Search for the strain along [100] under uniaxial stress that gives Ga3InSbP3 (Pmm2) the wanted density

Calculations with optB88-vdW (SIESTA) were used to establish which strain along [100] under uniaxial stress brings the density of Ga3InSbP3 (Pmm2) to 4.512 g/cm³, with a tolerance of 0.006 g/cm³. Runs are restricted to -2.4, -1.2, 0, +1.2 and +2.4 %.

Starting at 0 %, the calculation yields 4.532 g/cm³. So far the result is too high, and stretching a crystal usually lowers its density. The search therefore moves to +2.4 %, where the value is 4.473 g/cm³.

Joining the last two runs by a straight line gives an estimate of about +0.8 %, and the closest setting that can be used, +1.2 %, gives 4.501 g/cm³. Between the adjacent settings 0 % and +1.2 % the results enclose 4.512 g/cm³ without either lying within the tolerance. A linear estimate between them gives about +0.8 %. The closest of the computed results is 4.501 g/cm³, obtained for +1.2 %.

Below, the complete set of runs described in this section is given in the sequence in which they were made.

| strain (%) | density (g/cm³) |
|---|---|
| 0 | 4.532 |
| 2.4 | 4.473 |
| 1.2 | 4.501 |